### On the biaxial strain in the (0001) plane required for a chosen volume per atom in BaAg5 (P6/mmm)

The aim is to find the biaxial strain in the (0001) plane at which BaAg5 (P6/mmm) has a volume per atom of 21.79 Å³, to within 0.03 Å³. Each run uses PBEsol in GPAW. Only the settings -1.6, -0.8, 0, +0.8 and +1.6 % can be computed.

At 0 %, the starting point, the result is 21.68 Å³. The value so far is too low. Since stretching a crystal usually gives it more volume, the next setting is +1.6 %. It gives 21.94 Å³. A straight line through the last two runs reaches the target at about +0.68 %. The nearest available setting is +0.8 %, which gives 21.81 Å³. The search ends here, after three runs. The result is within the tolerance.